# Choosing among crystals that contain tantalum by their mean nearest-neighbour distances

The task is to find, among 11 crystals that contain tantalum, one whose mean nearest-neighbour distance is 2.14 Å to within 0.03 Å. Each candidate is calculated separately with r2SCAN+SOC in the unnamed code. The following table gives the known mean atomic mass for each candidate.

| candidate | structure | mean atomic mass (u) |
|---|---|---|
| Mg2TaPt3 | P4/mmm | 136 |
| TiTaVN3 | P-6 | 54 |
| ZrTaAlC | P6_3mc | 78 |
| TaRu3 | Cu3Au type | 121 |
| Ta2N | P-31m | 125 |
| Ta2O5 | C2/c | 63 |
| TaW2Ge6 | C222 | 109 |
| TaW5Mo2 | I4/mmm | 162 |
| TaVN2 | Pmm2 | 65 |
| Ta8W | I4/mmm | 181 |
| HfTaNbC3 | Imm2 | 81 |

In crystals that contain tantalum, as earlier results show, the mean nearest-neighbour distance is mostly larger where the mean atomic mass is higher. This points to which candidate to take.

For the first candidate, Mg2TaPt3, the calculation gives 2.76 Å. Too high. A lower mean atomic mass should help, so the next candidate is Ta2O5, with a mean atomic mass of 63 u. It gives 1.89 Å. A straight line through the last two results puts the target at a mean atomic mass of about 84 u. Among the remaining candidates, HfTaNbC3 comes nearest, with 81 u, and gives 2.25 Å. The linear estimate from the last two results is a mean atomic mass of about 76 u. Of the crystals left, ZrTaAlC, at 78 u, is nearest, and it gives 2.38 Å. The rule of thumb fails for ZrTaAlC, whose result moved away from the target. So the mean atomic mass is not the whole story. We continue the search. To bring the value down, we pick a crystal whose mean atomic mass is lower: TaVN2, at 65 u. The result is 2.14 Å. The search is therefore complete after five runs, and this crystal is the answer.